Matching a maximum zone-centre phonon frequency without LO shift specification within crystals of space group P-4m2

Target: a maximum zone-centre phonon frequency without LO shift of 320.36 cm⁻¹, within 10.00 cm⁻¹, among 11 crystals of space group P-4m2. Each candidate is calculated in turn with PBEsol in VASP 6.6.1.

For each candidate, the volume per atom is already known from earlier calculations:

```
candidate   volume per atom (Å³)
Al5GaP6                    20.41
Sr2CdSe2F2                 21.77
Si7Ge                      20.35
Mg2SeS                     24.28
NaIn3P2Te2                 30.92
SiSn2C                     21.09
Si3Ge                      20.64
B2AsN                       9.45
NaAgHgTe2                  29.55
MgCuO2                     10.59
WSiGe2                     21.90
```

Among crystals of space group P-4m2, a larger volume per atom has mostly gone with a lower maximum zone-centre phonon frequency without LO shift in earlier results, and the search uses this as a guide.

Run 1: SiSn2C, with 489.05 cm⁻¹.

With the result too high, the search moves to NaAgHgTe2, whose volume per atom is 29.55 Å³, a larger value. It yields 199.05 cm⁻¹.

Drawing a straight line through the last two points places the target near a volume per atom of 26.01 Å³. Mg2SeS (24.28 Å³) is nearest among those left and gives 325.66 cm⁻¹.

The crystal meets the requirement, so no further candidates are checked. Total: three runs.